At which strain along [010] under uniaxial stress does the transverse strain of ZrHfCo4Si4 (Cmmm) reach −0.4 %, to within 0.1 %? Calculations with PBE in Quantum ESPRESSO 7.5 are used to find out. Calculations can be run only at the following settings: -3, -1.5, +1.5 and +3 %.

The first run, at −1.5 %, gives 0.5 %. The value so far is too high. Since a crystal that is stretched in one direction usually shrinks across it, the next setting to try is +3 %, which gives −0.8 %. A linear estimate from the last two runs puts the target at roughly +1.6 %. We therefore run at +1.5 %, the closest available setting, and obtain −0.4 %. That is close enough to the target to count, and the search ends here.